# How a crystal with a target ionisation energy is picked out from single layers

Among 11 single layers, the one with an ionisation energy of 6.11 eV is to be found, to within 0.03 eV. The candidates are calculated one at a time in GPAW with PBE0@PBE. The crystal structures used here had been relaxed beforehand with a different method, PBE. For each candidate, the band gap has been calculated before. The values are as follows.

```
candidate  band gap (eV)
Hf2Se3S              2.1
MoS2                 2.8
AlSe                 3.4
Bi2Te3               2.0
Al2GaSe2S            3.5
WO2                  2.8
ZnO                  3.2
WMoSe4               2.7
Sb2TeSe2             1.8
Zr2Se3S              2.1
GaSe                 3.3
```

Among single layers, a larger band gap has mostly been found together with a higher ionisation energy in earlier results. The search is guided by this rule.

First, MoS2 is calculated, and a value of 6.46 eV is found. A smaller band gap should bring the value down, so Hf2Se3S is chosen, with 2.1 eV. Its result is 6.51 eV. The result for Hf2Se3S has moved away from the target, against the rule of thumb. So band gap is not all that counts, and the search is continued. A smaller band gap should bring the value down, so Sb2TeSe2 is chosen, with 1.8 eV. Its result is 6.10 eV. So the answer is Sb2TeSe2: its result of 6.10 eV meets the target.